A formation energy of 0.4410 eV/atom, within 0.1000 eV/atom, was sought among 15 crystals that contain hafnium by calculating one candidate at a time with r2SCAN in VASP. For all candidates, the mean atomic mass is known in advance, as listed below.

| candidate | mean atomic mass (u) |
|---|---|
| ZrHfPb2O6 (I4mm) | 78.0 |
| HfMoN2 (P4/mmm) | 75.6 |
| HfGeN2O (I4mm) | 59.0 |
| Zr3HfNb4N8 (P-6m2) | 58.5 |
| SrHfSi3O9 (P-6c2) | 35.3 |
| HfW (R-3m) | 181.2 |
| HfSn3Se8 (I-42m) | 97.2 |
| Hf2N2O (P2/c) | 80.2 |
| HfTi5Ga4 (P4/m) | 69.7 |
| HfSiO4 (Imm2) | 45.1 |
| ZrHfGe2O8 (C222) | 45.2 |
| Hf2AlCu (Heusler) | 111.9 |
| Hf5C4N (R-3m) | 95.5 |
| KScHf2O6 (Amm2) | 53.7 |
| HfTiGe2O6 (P4/mmm) | 46.8 |

Among crystals that contain hafnium, a higher mean atomic mass has been found in earlier results to go mostly with a higher formation energy, and the choice of candidates was guided accordingly.

A value of -0.2139 eV/atom was obtained for the first candidate, Hf2AlCu. Too low a result led to the choice of a crystal with a higher mean atomic mass, namely HfW (181.2 u), which yielded 0.4710 eV/atom. This crystal was therefore identified as the one sought, after two runs.